Among 9 crystals of space group Cmmm, we look for a volume per atom of 10.01 Å³, with a tolerance of 0.40 Å³. The volume per atom is calculated with SevenNet-l3i5 in SevenNet, one crystal after another.

The mean atomic mass is already known for every candidate and is listed below.

<table>
<tr><th>candidate</th><th>mean atomic mass (u)</th></tr>
<tr><td>Ba3Zr2HfO9</td><td>61.13</td></tr>
<tr><td>Ba3HfSn2O9</td><td>64.79</td></tr>
<tr><td>MgZn3O4</td><td>35.56</td></tr>
<tr><td>NbW</td><td>138.37</td></tr>
<tr><td>Nb2O5</td><td>37.97</td></tr>
<tr><td>YAl3N4</td><td>28.23</td></tr>
<tr><td>KBiF4</td><td>54.01</td></tr>
<tr><td>Pb4TeSe3</td><td>149.16</td></tr>
<tr><td>ScTaO4</td><td>48.32</td></tr>
</table>

Earlier results for crystals of space group Cmmm show that those with a higher mean atomic mass mostly have a larger volume per atom. This guides the choice of candidates.

1. For NbW, the first candidate, the volume per atom is 17.07 Å³.
2. The result is above the target. Next is Ba3HfSn2O9, with a lower mean atomic mass of 64.79 u, which gives 14.73 Å³.
3. Too high, so we pick a lower mean atomic mass. For MgZn3O4, with 35.56 u, we get 10.06 Å³.

This crystal is the one we were looking for.